**Search over strain along [001] under uniaxial stress for a given volume per atom of WMo5 (P4/mmm)**

The aim is to find the strain along [001] under uniaxial stress at which the volume per atom of WMo5 (P4/mmm) reaches 15.221 Å³, to within 0.008 Å³. This is answered with LDA calculations in SIESTA. Calculations can be run only at the following settings: -2.4, -1.6, -0.8 and 0 %.

At -0.8 %, the starting point, the result is 15.166 Å³. It is known that stretching a crystal usually gives it more volume. With the present value too low, the search therefore moves to 0 %, which returns 15.219 Å³. That lies within tolerance of the target of 15.221 Å³, and the search stops after two runs.